For BeTe (zinc blende), I need the share of Be replaced by Mg that brings the mean nearest-neighbour distance to 2.58 Å, within 0.02 Å. The runs use PBEsol in the unnamed code. Only 0, 25, 75 and 100 % can be computed, so I stay with those.

At 25 % the result is 2.50 Å. The value is too low, and one run gives no direction. Second run at 75 %: 2.59 Å. This is close enough to 2.58 Å. The search ends after two runs. If interpolated between runs, 2.58 Å falls at about 69.4 %.